### Which share of As replaced by N gives BAs (zinc blende) the transverse speed of sound I wanted

To find the share of As replaced by N that brings the transverse speed of sound of BAs (zinc blende) to 9.685 km/s (within 0.300 km/s), I ran a series of PET-OMAD-S+D3(BJ) calculations in UPET. Runs are only possible at 0, 25, 50, 75 and 100 %, so I'll stick to those.

First I tried 75 %. That gives 7.001 km/s. That is too low, and one run doesn't tell me which way to go, so I made a second run at 25 %. It gives 5.066 km/s.

The change moved away from the target, so the next run was at 100 %, in the other direction, which gives 9.808 km/s. Since this is within the tolerance, I ended the search here.